Choice of the pressure for a wanted mean nearest-neighbour distance in MgTiO3 (P4mm)

The pressure is sought at which the mean nearest-neighbour distance of MgTiO3 (P4mm) reaches 1.8845 Å, within 0.0008 Å. This is answered by calculations with MACE-MPA-0 in MACE. Available settings: 0, 2.5, 5 and 10 GPa. No other settings can be run.

At 0 GPa, a first value of 1.8929 Å is obtained.

The present value is too high. The side to search is set by a known relation: pressure usually brings the atoms closer together. Accordingly 5 GPa is used. It yields 1.8848 Å.

This is within the tolerance, and the search ends.